The aim is to identify, among 11 crystals that contain indium, one with a shear modulus of 31.6 GPa within 1.0 GPa, and to this end the candidates are calculated one at a time with PET-MAD-S 1.6 in UPET 0.3.1. The formation energy of each candidate, known from earlier calculations, is listed in the following table.

```
candidate,formation energy (eV/atom)
In3B5As8 (Pm),0.172
In4Sb2PN (R3m),0.012
YScAlInN4 (Pm),-1.278
YGa2InN4 (P3m1),-0.657
InAu3Ge4 (P-3m1),0.144
InAg5 (R32),-0.017
Ca2InAg (Amm2),-0.411
In5As2P3 (Cm),-0.374
In3Ag3BiSb (Pm),0.036
GaIn3SbP3 (Pmm2),-0.306
InAu5 (R32),-0.078
```

Earlier results for crystals that contain indium show that those with a higher formation energy mostly have a lower shear modulus, and this trend guides the choice of candidates.

1. Starting with In4Sb2PN, the calculation gives a shear modulus of 18.3 GPa.
2. Since this is too low, a crystal with a lower formation energy is taken next: InAu5, with a formation energy of -0.078 eV/atom, which gives 18.7 GPa.
3. With the value too low, the next choice is GaIn3SbP3, which has a lower formation energy of -0.306 eV/atom and gives 31.1 GPa.

The search therefore ends with this crystal, which matches the target of 31.6 GPa after three runs.